For AlIn3O6 (R3), we search for the share of In replaced by Ga that gives a lattice parameter a of 5.1851 Å, within 0.0200 Å, using r2SCAN+rVV10 as implemented in the unnamed plane-wave code. We compute this quantity only at 0, 33.3, 66.7 and 100 %.

The search begins at 0 %, which yields 5.3171 Å. The search starts at one end of the range, where the value turns out too high. The remaining settings all lie on one side, and the run with 66.7 % returns 5.0528 Å. The straight line through the two most recent points crosses the target at roughly 33 %. Running at 33.3 %, as close as the settings allow, gives 5.1882 Å. The result meets the tolerance, and no further runs are needed.